Matching a required linear thermal expansion coefficient at 300 K among crystals of space group P4/mmm

Calculations with PET-OMAD-S in UPET 0.3.1, made for one candidate at a time, are to find which of 10 crystals of space group P4/mmm has a linear thermal expansion coefficient at 300 K of 12.33 ×10⁻⁶/K, within 0.40 ×10⁻⁶/K.

For each candidate the bulk modulus is already known from earlier work of this kind and appears in the table that follows.

| candidate | bulk modulus (GPa) |
|---|---|
| CaCdO2 | 122.8 |
| CaMgS2 | 66.7 |
| MnFe | 279.5 |
| K2HF | 20.7 |
| NbWSi4 | 185.5 |
| PdRh | 246.2 |
| Y2CdHg | 63.1 |
| PdRu | 262.1 |
| PdIr | 276.4 |
| LuTiH4 | 103.8 |

Previous results for crystals of space group P4/mmm show bulk modulus and linear thermal expansion coefficient at 300 K mostly moving in opposite directions, those with a higher bulk modulus having a smaller linear thermal expansion coefficient at 300 K. This guides the selection.

For PdIr, the first candidate, the calculated linear thermal expansion coefficient at 300 K is 10.31 ×10⁻⁶/K.

The value falls short of the target, so the search moves to a lower bulk modulus, taking PdRu (262.1 GPa). Its result is 10.13 ×10⁻⁶/K.

Against the rule of thumb, PdRu moved the value away from the target. The bulk modulus alone does not decide the result, and the search continues. To raise the value, a crystal with a lower bulk modulus is needed. PdRh, with 246.2 GPa, gives 10.61 ×10⁻⁶/K.

A straight line through the last two results puts the target at a bulk modulus of about 189.2 GPa. Among the crystals left, NbWSi4 comes nearest, with 185.5 GPa, and it gives 7.88 ×10⁻⁶/K.

The result for NbWSi4 moved away from the target, against the rule of thumb, so the bulk modulus is not all that counts. The search goes on. Since the value is too low, CaCdO2 is chosen next for its lower bulk modulus of 122.8 GPa. It yields 12.13 ×10⁻⁶/K.

The result agrees with 12.33 ×10⁻⁶/K within the tolerance, which identifies this crystal as the one sought.